Determination of the share of Co replaced by Pt that sets the density of Co5Ru2Si2Ge2 (P3m1)

The task is to find the share of Co replaced by Pt at which the density of Co5Ru2Si2Ge2 (P3m1) reaches 11.6 g/cm³, within 0.3 g/cm³. This is determined by calculations with PBEsol in GPAW. Permitted settings for the runs: 0, 20, 60, 80 and 100 %.

At 20 %, the calculated value is 9.7 g/cm³. This is below the target. Since one run does not show which direction to take, a second run is made at 60 %. It gives 11.6 g/cm³. This is within the tolerance, and the search ends.